**Identifying a crystal with a prescribed elastic constant C12 among crystals of space group P4/nmm**

We searched among 13 crystals of space group P4/nmm for one with an elastic constant C12 of 98 GPa, within 7 GPa, calculating the elastic constant C12 with SevenNet-l3i5 in SevenNet 0.13.0 for one candidate at a time.

For each candidate, the mean nearest-neighbour distance obtained in earlier calculations is given in the table below.

```
candidate  mean nearest-neighbour distance (Å)
ZnPbPF                                  2.5238
PdIrGe                                  2.4762
LiAl2Cu2                                2.5016
NaAlSi                                  2.7571
SrSbP                                   2.6747
ZrWN                                    2.2915
ThSeO                                   2.6532
ThPTe                                   3.0328
LiAlSi                                  2.6423
Gd2BiN                                  2.5239
ZrNbC2                                  2.2557
LiZrSiAs                                2.6389
ThBiSe                                  3.0390
```

For crystals of space group P4/nmm, a larger mean nearest-neighbour distance has mostly been found alongside a lower elastic constant C12 in earlier results, which informed the order in which candidates were examined. We began with ThBiSe, for which the calculation yields 83 GPa. The value falls short of the target, and we therefore selected ThPTe, whose mean nearest-neighbour distance of 3.0328 Å is smaller. Its calculation gives 49 GPa. Contrary to the rule of thumb, the result for ThPTe moved away from the target, indicating that the mean nearest-neighbour distance is not the sole factor, and the search continued with the remaining candidates. As the value lies below the target, the search continued with NaAlSi, which has a smaller mean nearest-neighbour distance of 2.7571 Å and gives 18 GPa. The result for NaAlSi did not follow the expected trend and moved away from the target, a reminder that the mean nearest-neighbour distance is not all that matters. The search went on from there. As the value lies below the target, the search continued with LiAl2Cu2, which has a smaller mean nearest-neighbour distance of 2.5016 Å and gives 68 GPa. A straight line through the last two results puts the target at a mean nearest-neighbour distance of about 2.3483 Å. Of those left, ZrWN comes nearest (2.2915 Å), and it gives 201 GPa. A straight line through the last two results puts the target at a mean nearest-neighbour distance of about 2.4542 Å. Of the candidates left, PdIrGe comes nearest, with 2.4762 Å. It gives 100 GPa. This candidate is accordingly the crystal in question, which brought the search to an end.